At which strain along [110] under uniaxial stress does the density of TiAlIrRu (P4mm) come to 10.960 g/cm³? The tolerance is 0.008 g/cm³. Runs are done with PBEsol in VASP. The choice is limited to -1, 0, +1 and +2 %. Runs at other settings are not possible.

Run 1, at 0 %: 11.077 g/cm³.

The result is too high. From physics, stretching a crystal usually lowers its density. That points to +1 % as the next setting. +1 % gives 11.022 g/cm³.

By a straight line through the last two results, the target lies near +2.1 %. +2 % is the closest setting available. It yields 10.964 g/cm³.

This is within the tolerance. The search ends here.